I have 10 crystals that contain bromine to choose from, and I want one with a band gap of 2.719 eV within 0.200 eV. I compute the band gap for one candidate at a time, with HSE03 in VASP. I did not relax the structures in this step. They come from an earlier relaxation with r2SCAN. The mean atomic mass of each candidate is already known and is listed below.

| candidate | structure | mean atomic mass (u) |
|---|---|---|
| Na3ScBr4F2 | I4/mmm | 47.15 |
| ScBr3 | ReO3 type | 71.17 |
| Cs2SnI4BrCl | I4mm | 111.94 |
| VCuBr2F | P2/m | 58.66 |
| NaBr | rock salt | 51.45 |
| K2CuSbBr6 | Fm-3m | 74.29 |
| AuBr | rock salt | 138.44 |
| CsCu2Br3 | Cmcm | 83.29 |
| AgBr | rock salt | 93.89 |
| LiBr | rock salt | 43.42 |

Earlier results for crystals that contain bromine show that those with a higher mean atomic mass mostly have a smaller band gap, and I used this to guide my choice.

The first calculation, for Cs2SnI4BrCl, gives 1.106 eV. The value is too low. So the next pick is AgBr, whose mean atomic mass is lower, at 93.89 u. It gives 1.811 eV. A straight line through the last two results puts the target at a mean atomic mass of about 70.64 u. Of the remaining candidates, ScBr3 comes nearest (71.17 u), and it gives 2.881 eV. This crystal is the one that matches the target of 2.719 eV, so the search is complete.